This search targets a band gap of 1.58 eV, within 0.08 eV, for RbPbI2Br (Pmmm). The variable is the pressure, and LDA calculations in VASP supply each value. We restrict the runs to 0, 2, 4 and 8 GPa, and no intermediate settings are computed.

The search starts at 0 GPa, where the result is 1.77 eV. With the first run at the edge of the range and its value too high, every remaining candidate lies on one side. The search turns to 4 GPa and obtains 0.94 eV. Since the runs at 0 GPa and 4 GPa bracket the target, we try 2 GPa, which lies between them, and obtain 1.36 eV. Between the adjacent settings 0 GPa and 2 GPa, the result passes through 1.58 eV, but neither setting comes within the tolerance. Of the two, 0 GPa lies closer, giving 1.77 eV. Interpolating linearly, the target corresponds to roughly 0.9 GPa.